# Matching a set longitudinal speed of sound among crystals of space group P-3m1

Target: a longitudinal speed of sound of 7.9 km/s, within 0.2 km/s, among 10 crystals of space group P-3m1. Calculations run one candidate at a time, with PET-MAD-S 1.6 in UPET 0.3.1. Known volume per atom of the candidates, taken from earlier calculations:

| candidate | volume per atom (Å³) |
|---|---|
| LiSbTe2 | 28.36 |
| Re2MoO9 | 13.28 |
| TiAlWC | 13.58 |
| Ba3SeS2 | 34.18 |
| Pd2Pb3 | 24.02 |
| AuSn2Bi | 27.48 |
| CdAg2Au | 18.15 |
| Hf3TiAl2C2 | 15.76 |
| SiC5 | 7.16 |
| Ti3WN4 | 9.87 |

For crystals of space group P-3m1, earlier calculations found a lower longitudinal speed of sound mostly where the volume per atom is larger. The next candidate is picked on that basis. Starting with Ba3SeS2: 4.2 km/s. That is below the target, so the next candidate should have a smaller volume per atom: Pd2Pb3, whose volume per atom is 24.02 Å³. It gives 2.7 km/s. For Pd2Pb3 the value moved away from the target, against the rule of thumb. The volume per atom alone does not decide, and the search continues. To raise the result, the next crystal has a smaller volume per atom: Re2MoO9, at 13.28 Å³. Its calculation gives 7.8 km/s. Found after three runs: this crystal is within the tolerance of the target value.